**Which of the crystals that contain magnesium has the wanted minimum direct gap?**

Among 11 crystals that contain magnesium, we look for one with a minimum direct gap of 2.29 eV, within 0.10 eV. The minimum direct gap is calculated with HSE06 using the unnamed plane-wave code, for one candidate after another. The crystal structures were relaxed beforehand with r2SCAN, a different method from the one used for these values.

Each candidate's mean atomic mass is known in advance. The values are as follows.

| candidate | mean atomic mass (u) |
|---|---|
| Mg2BeCd2Te5 (R3m) | 92.04 |
| Mg2TaN3 (C2/m) | 45.26 |
| Mg5Hg2Te6Se (Imm2) | 97.66 |
| MgCd5S6 (Cm) | 64.89 |
| La2MgTiO6 (R-3) | 44.60 |
| MgSiP2 (I-42d) | 28.58 |
| Mg2GeSnO6 (C2/m) | 33.59 |
| MgPb2Te2Se (I4/mmm) | 128.81 |
| MgSiSnO5 (Amm2) | 31.39 |
| Mg5TeSe3S (Imm2) | 51.81 |
| MgGeO3 (Cmcm) | 28.99 |

Among crystals that contain magnesium, earlier results show a general pattern: where the mean atomic mass is higher, the minimum direct gap is mostly smaller. This helps guide the search.

1. The first candidate is MgGeO3, with a minimum direct gap of 4.75 eV.
2. Too high. Mg5Hg2Te6Se, with a higher mean atomic mass of 97.66 u, comes next. It yields 1.98 eV.
3. A linear estimate from the two most recent results suggests a mean atomic mass of roughly 89.97 u. The closest candidate left is Mg2BeCd2Te5, at 92.04 u, which yields 2.28 eV.

That is close enough to 2.29 eV, and the search ends with this crystal.